Target: mean nearest-neighbour distance of GaAlP2 (Cm) equal to 2.402 Å, tolerance 0.001 Å. Variable: biaxial strain in the (010) plane. Method: PBE. Program: VASP 6.6.1. Runs are available only at the following settings: 0, +1, +2 and +3 %.

First run: setting 0 %, result 2.380 Å. The current result is too low. It is known that stretching a crystal usually moves its atoms apart. Accordingly, +2 % is chosen next. Result: 2.395 Å. The last two results, joined by a straight line, put the target near +2.9 %. The run is made at +3 %, the closest available setting, and gives 2.402 Å. This is within the tolerance, and the search ends.